# Which of the crystals that contain gallium has the wanted elastic constant C11

Among 13 crystals that contain gallium, which one has an elastic constant C11 of 170.40 GPa, within 4.00 GPa? PET-OMAD-S calculations in UPET are run for one candidate at a time. Formation energy for each candidate, from earlier calculations:

```
candidate	structure	formation energy (eV/atom)
GaIn3Sb4	P3m1	-0.0692
GaIn2Sb3	P3m1	-0.0741
Sc4ZnGa2Ru	R-3m	-0.5922
GaSb	zinc blende	-0.1248
TiGaCu2	Heusler	-0.2745
GaIn5P6	P31m	-0.2277
Ga8Bi2SbP5	R3m	-0.1638
GaCN2	P6_3/mmc	0.1335
Al4Ga2P5N	P3m1	-0.4452
Al5GaPN5	P3m1	-1.1298
Ga5InAs5N	P3m1	-0.1266
Al2Ga4As3P3	P3m1	-0.3833
GaSbAsP	R3m	0.0486
```

For crystals that contain gallium, earlier results indicate that the elastic constant C11 is mostly lower where the formation energy is higher. The search uses this to decide which candidate to try.

1. Run 1 is GaSb. Its elastic constant C11 comes out as 70.71 GPa.
2. Too low, so the search moves to a lower formation energy. Sc4ZnGa2Ru has −0.5922 eV/atom and gives 169.02 GPa.

This is the one that was looked for, with the target of 170.40 GPa met.